How to screen crystals that contain molybdenum for a target density

This search goes through 11 crystals that contain molybdenum to find one with a density of 6.2 g/cm³, within 0.4 g/cm³. The density is calculated with PET-OMat-S in UPET 0.3.1, one candidate at a time.

To guide the choice, the table below gives the known mean atomic mass for every candidate.

| candidate | mean atomic mass (u) |
|---|---|
| Ti2NbMoC4 (R3m) | 42 |
| WMo (Amm2) | 140 |
| CaMo6S8 (R-3) | 58 |
| MoSO (half-Heusler) | 48 |
| WMo5N6 (C2/m) | 62 |
| NbAl10Mo (P312) | 38 |
| ZrMo3N4 (C2/m) | 54 |
| Nb3Al2Mo3 (R32) | 78 |
| IrMo (Pmma) | 144 |
| VMo3P4 (Pmm2) | 58 |
| TaNb2WMo (Amm2) | 129 |

Here a trend helps: among crystals that contain molybdenum, a higher mean atomic mass mostly goes with a higher density, according to earlier results. This guides which candidate to try next. As a first try, TaNb2WMo gives 12.4 g/cm³. That is too high, so next is a crystal with a lower mean atomic mass: WMo5N6, at 62 u. It gives 10.3 g/cm³. Because the result is too high, we choose Ti2NbMoC4, whose mean atomic mass of 42 u is lower. Its result is 6.5 g/cm³. Here we have found the crystal we wanted, after three runs.